Finding the strain along [001] under uniaxial stress for a set Fermi velocity in Fe2CoNi (P4/mmm)

The search varies the strain along [001] under uniaxial stress until the Fermi velocity of Fe2CoNi (P4/mmm) matches 2.362 ×10⁵ m/s within 0.005 ×10⁵ m/s, using PBE in FLEUR. A separate method, LDA, supplies the relaxed crystal structures used here. Runs are possible at -0.5, 0, +0.5 and +1 % only.

The first run, at 0 %, gives 2.430 ×10⁵ m/s. This is above the target. One run does not show which way to move, so a second run follows at −0.5 %. It gives 2.471 ×10⁵ m/s. By a linear estimate from the last two runs, the target lies at about +0.83 %. At the nearest setting, +1 %, the result is 2.365 ×10⁵ m/s. This meets the target of 2.362 ×10⁵ m/s within the tolerance, so no further run follows.